### A wanted volume per atom and where to find it among crystals that contain silicon

In this example we search 16 crystals that contain silicon for a volume per atom of 29.45 Å³, allowing 0.80 Å³, and we calculate the volume per atom of one candidate at a time with PBE in VASP.

The mean atomic mass of each candidate is known beforehand and is listed below.

```
candidate  structure  mean atomic mass (u)
Co3NiSi8       Pm-3m                    38
Si5Ge2          P4mm                    41
ZrSi7          Fm-3m                    36
BaSi2C2         Cmmm                    44
Si6As          P-3m1                    35
ZnSi2N         P-3m1                    34
MoSi5          F-43m                    39
CrMo2Si6        Immm                    46
CdSiSb2        P-4m2                    96
SrSiSn        P4/nmm                    78
Si3Se2           R32                    48
Si2Ge3         P-3m1                    55
Na4CoSi        F-43m                    30
Si2B3             P1                    18
Si3C4          P-3m1                    19
Si2C3          Pm-3m                    18
```

Earlier results for crystals that contain silicon show that those with a higher mean atomic mass mostly have a larger volume per atom, and this guides our choice among the candidates. The search opens with Si2C3, whose calculated volume per atom is 10.60 Å³. Since the value is too low, the search turns to a higher mean atomic mass, choosing SrSiSn (78 u). It gives 29.74 Å³. This crystal thus meets the target of 29.45 Å³ within the tolerance, and the search is complete after two runs.